Which of 8 crystals that contain carbon has an effective hole mass of 0.61 mₑ, within 0.01 mₑ? We calculate the effective hole mass one candidate at a time with PBE in FLEUR. From earlier calculations we already know the band gap of every candidate. The table collects these values.

| candidate | structure | band gap (eV) |
|---|---|---|
| Al4C3 | R-3m | 1.334 |
| SiSn3C4 | P-43m | 1.597 |
| GeSnC2 | P6_3mc | 1.214 |
| SiSnC2 | P3m1 | 1.066 |
| SiSnC2 | P6_3mc | 1.132 |
| SiGeSn2C4 | P3m1 | 1.235 |
| TiSiC2 | R3m | 1.282 |
| Si3SnC4 | P-43m | 1.755 |

Earlier results for crystals that contain carbon show that those with a larger band gap mostly have a larger effective hole mass. We use this to guide the choice. The search begins with SiSn3C4 and obtains 0.51 mₑ. Too low, so we turn to a larger band gap and pick Si3SnC4 (1.755 eV). The result is 0.60 mₑ. That matches the target 0.61 mₑ within the tolerance, and the search stops at this crystal after two runs.